Below, 9 crystals of three elements are examined one at a time until one has a maximum zone-centre phonon frequency without LO shift within 10 cm⁻¹ of 629 cm⁻¹. Each maximum zone-centre phonon frequency without LO shift is calculated with r2SCAN in the unnamed plane-wave code.

Earlier calculations provide the bulk modulus for all candidates. They are collected here.

```
candidate,bulk modulus (GPa)
AlCuRu2 (Pmm2),224.71
W2MoN3 (P-6m2),372.86
Nb3MoN4 (P-6m2),339.22
Al2CuRu (P4/mmm),173.44
Zr2BC (P-3m1),192.90
TaSiC2 (P6_3mc),209.21
ZrHfN2 (P-6m2),267.12
Sc2AlCo (P4/mmm),85.45
TiAl2Ag (I-4m2),113.24
```

We rely on a trend seen in earlier results for crystals of three elements. Those with a higher bulk modulus mostly have a higher maximum zone-centre phonon frequency without LO shift.

For the first candidate, Nb3MoN4, the maximum zone-centre phonon frequency without LO shift comes out as 663 cm⁻¹. The result lies above the target, so the search moves to a lower bulk modulus. ZrHfN2, at 267.12 GPa, gives 636 cm⁻¹. This crystal is the one the search was for. It took two runs to find it.